This search looks for the strain along [100] under uniaxial stress that brings the minimum direct gap of Ge2TeS (Cm) to 0.77 eV within 0.01 eV. All runs use TPSS in VASP. All structures come from an earlier relaxation with PBE. The available settings are -2.4, -1.2, 0, +1.2 and +2.4 %, and runs at settings in between are not possible.

The first run, at 0 %, gives 0.80 eV. As the value is above the target and the direction is not yet known, a run at -1.2 % follows. The result is 0.77 eV. With this result inside the tolerance, no further runs are needed.